To find the thickness of a film with (110) faces at which the surface energy of InN (zinc blende) is 1.249 J/m², within 0.010 J/m², I ran a series of calculations with PBEsol in CP2K 2026.2. I should add that I can only run the calculations at 3.5, 7.1, 10.6 and 14.1 Å and at nothing in between.

I started at 10.6 Å and got 1.458 J/m². Since the result was too high and one point alone gives no direction, I added a run at 14.1 Å, which came out at 1.460 J/m².

This was in the wrong direction, so I switched to 7.1 Å, on the other side, and got 1.445 J/m². That step went the right way but not far enough, so I went further on to 3.5 Å, which gave 1.248 J/m². Since this lies within the tolerance, the search was complete after four runs.